I am looking for the biaxial strain in the (010) plane at which the mean nearest-neighbour distance of Co13Rh3 (Cmm2) comes to 2.4463 Å (within 0.0030 Å), using SevenNet-0 in SevenNet 0.13.0. I have set up calculations at -2, -1, 0, +1 and +2 % only. Settings between these values are not possible.

My first calculation was at 0 %. The result is 2.4651 Å. The value so far was too high. Since stretching a crystal usually moves its atoms apart, I moved to -1 %, on the side this points to, and obtained 2.4470 Å. This is within the tolerance, so I stopped the search after two runs.